Control of the band gap of Zn2CdHgSe4 (Pmm2) through the share of Zn replaced by Mg

This section determines the share of Zn replaced by Mg at which Zn2CdHgSe4 (Pmm2) has a band gap of 0.9 eV, to within 0.1 eV, using LDA calculations in SIESTA. Before these calculations, I relaxed the crystal structures with PBE. I could run the calculations only at the following settings: 0, 25, 50, 75 and 100 %.

At 25 %, the first calculation yielded 0.4 eV. As the result was below the target and its direction of change was not yet known, I tried 75 % next and obtained 0.7 eV. Since the value moved toward the target but fell short, I went further, to 100 %, and obtained 0.9 eV. This is within the tolerance, so the search ended there after three runs.

All of the calculations discussed above are summarised in the following table in order of execution.

| share replaced (%) | band gap (eV) |
|---|---|
| 25 | 0.4 |
| 75 | 0.7 |
| 100 | 0.9 |